## Setting the density of TiRh (P4/mmm) by varying the biaxial strain in the (001) plane

The question is this. At which biaxial strain in the (001) plane does the density of TiRh (P4/mmm) reach 8.405 g/cm³, within 0.010 g/cm³? Calculations with r2SCAN in VASP will answer it. The choice of setting is limited. A run can be made at -2, -1, 0, +1 and +2 % only.

The first setting is 0 %. It gives 8.481 g/cm³. So far the result is too high. It is known that stretching a crystal usually lowers its density. The search therefore moves to +1 %. The value there is 8.428 g/cm³. This moved toward the target but stopped short. A run further along, at +2 %, gives 8.401 g/cm³. This lies within the tolerance of the target, so the search ends.

The table below lists all runs described above, in the order in which they were made.

```
strain (%),density (g/cm³)
0,8.481
1,8.428
2,8.401
```